Finding a crystal with a chosen electron affinity among films with (110) faces

The aim is to find, among 9 films with (110) faces, one whose electron affinity comes to 2.7 eV, within 0.1 eV. I ran HSE06@PBE in GPAW for one candidate at a time. Before these calculations, the crystal structures were relaxed with LDA. From earlier calculations I already have the band gap of every candidate. They are listed here:

| candidate | crystal structure | film | band gap (eV) |
|---|---|---|---|
| GaPO4(110) | C222_1 | 14.5 Å | 6.2 |
| Al2Ga3N5(110) | – | 8 Å, Al at the surface | 2.9 |
| SrF2(110) | fluorite | 8.0 Å | 7.6 |
| ZrHfO4(110) | I4_1/a | 5.3 Å | 4.7 |
| B5As2P3(110) | – | 8 Å, As at the surface | 1.2 |
| CsCl(110) | CsCl type | 14.0 Å | 5.7 |
| MgCd3O4(110) | – | 14 Å, Mg at the surface | 1.5 |
| CaF2(110) | fluorite | 9.4 Å | 7.6 |
| MgO(110) | rock salt | 8.8 Å | 3.7 |

I chose candidates using a trend from earlier results for films with (110) faces. Within this group, a larger band gap is mostly accompanied by a smaller electron affinity.

The first candidate was ZrHfO4(110). Its electron affinity came out as 1.5 eV. Since the result was too low, the next candidate needed a smaller band gap. I chose Al2Ga3N5(110), with 2.9 eV, and got 3.3 eV. The last two results place the target at a band gap of about 3.5 eV on a straight line. Nearest among the remaining crystals is MgO(110) (3.7 eV), which gave 2.2 eV. After three runs, I stopped the search without a match. Judging from the results so far and the rule that guided the search, the wanted crystal should have a band gap between 2.9 eV and 3.7 eV, but none of the untried candidates lies in that range. The closest result was that of MgO(110), at 2.2 eV.